Our question: at what pressure does the volume per atom of ScRu (CsCl type) reach 14.537 Å³, within 0.070 Å³? We answer it with PBEsol calculations in Quantum ESPRESSO 7.5. Our choice is limited to 0, 4, 8, 12 and 16 GPa. Any other setting is outside what we can compute.

First try: 0 GPa. This gives 15.849 Å³. So far the value is too high. Since pressure lowers the volume per atom, the search moves to 8 GPa. That run gives 15.132 Å³.

Fit a straight line to the last two points. The target falls at roughly 14.6 GPa. So we run at 16 GPa, the nearest setting. We get 14.548 Å³. This is within the tolerance, and the search ends. In total we made three runs.